Pressure needed for a target density of Ti4Al2CN (P-3m1)

Which pressure brings the density of Ti4Al2CN (P-3m1) to 4.27 g/cm³, within 0.01 g/cm³? Calculations with PET-OMat-S, done in UPET, settle this. Only the settings 0, 2.5, 5, 7.5 and 10 GPa can be computed.

At 10 GPa, the first run gives 4.40 g/cm³. The value so far is too high. Since pressure raises the density, the next setting is 7.5 GPa. It gives 4.34 g/cm³. The last two runs define a straight line. It meets the target near 4.6 GPa. The closest setting is 5 GPa, which gives 4.27 g/cm³. This lies within the tolerance. The search is complete after three runs.